Biaxial strain in its plane needed for a given ionisation energy in WSe2 (single layer)

At what biaxial strain in its plane does the ionisation energy of WSe2 (single layer) come to 5.216 eV, within a tolerance of 0.007 eV? Calculations with PBE in ABINIT are used to find out. For this question the available runs cover 0, +1, +2 and +3 % only.

The search begins at 0 %, where the result is 5.078 eV. The opening run sat at the end of the available range and fell short of the target. Only one direction is left to try, so +2 % follows, with a result of 5.175 eV. A straight line through the last two runs reaches the target at about +2.8 %. The nearest available setting is +3 %, which gives 5.213 eV. This result lies within the tolerance, and the search ends.